## Candidates for a given band gap among crystals of space group R3

Among 15 crystals of space group R3, a crystal with a band gap of 6.294 eV, within 0.100 eV, is sought. Candidates are calculated one after the other with r2SCAN0 in VASP 6.6.1. All calculations were performed on structures previously relaxed with PBEsol.

The following table gives the mean atomic mass, already known, for each candidate.

```
candidate	mean atomic mass (u)
Mg2HfSnO6	44.18
GaIn3O6	51.02
ScGa2InO6	39.52
Mg2SiSnO6	29.14
MgCdGeSnO6	42.40
MgCdGe2O6	37.80
MgCdSn2O6	47.01
ScAl2InO6	30.97
Sc2AlGaSe6	66.04
ScAlIn2O6	39.76
LiTa2AgO6	57.27
ZnGeSn2O6	47.14
LaSc2AlO6	35.18
Cd2GeSnO6	51.22
Hf2ZnGeO6	59.10
```

Among crystals of space group R3, a higher mean atomic mass has mostly been found together with a smaller band gap in earlier results. The choice of the next candidate is guided by this.

A first calculation was made for LaSc2AlO6, giving 7.427 eV. The last result lies above the target, which points to a crystal with a higher mean atomic mass. Mg2HfSnO6, at 44.18 u, produces 6.302 eV. With this result, the crystal sought is identified, and the search is stopped.